## A target formation energy among crystals that contain vanadium

Among 9 crystals that contain vanadium, which one reaches a formation energy of -1.673 eV/atom within 0.060 eV/atom? The formation energy is calculated for a single candidate at a time, using r2SCAN in the unnamed plane-wave code. Earlier calculations provide the mean nearest-neighbour distance of every candidate. We collect them in the following table.

| candidate | mean nearest-neighbour distance (Å) |
|---|---|
| V2Ir3Ru3 (R-3m) | 2.679 |
| ZrVO4 (Pc) | 1.893 |
| ScVN2 (R-3m) | 2.113 |
| TaVSi2As2 (P4mm) | 2.559 |
| VGe2 (P6_222) | 2.584 |
| TiTaVN3 (P-6) | 2.009 |
| Ta3Nb4VC2N6 (Cm) | 2.183 |
| TiVSi2 (P4/mmm) | 2.482 |
| Ti2VCN2 (I4/mmm) | 2.078 |

Among crystals that contain vanadium, a larger mean nearest-neighbour distance has mostly gone together with a higher formation energy in earlier results. This helps us decide which candidate to try.

Our first choice is VGe2. Its formation energy is -0.129 eV/atom.

To bring the result down, we choose ScVN2, whose mean nearest-neighbour distance is smaller at 2.113 Å. The calculation gives -1.676 eV/atom.

Its value matches the target of -1.673 eV/atom within the tolerance, so this is the crystal the search was meant to find.